Finding the pressure that gives NaTaO3 (cubic perovskite) the mean nearest-neighbour distance we want

We want the pressure at which the mean nearest-neighbour distance of NaTaO3 (cubic perovskite) reaches 2.105 Å, within 0.002 Å, and we find it with LDA calculations in GPAW. The runs are limited to 0, 4, 8 and 16 GPa, and nothing in between.

We start at 16 GPa and get 2.072 Å. Right now we are too low. Here the physics helps: pressure usually brings the atoms closer together. That points us to 4 GPa, which gives 2.104 Å. That falls inside the tolerance around the target, and we are done after two runs.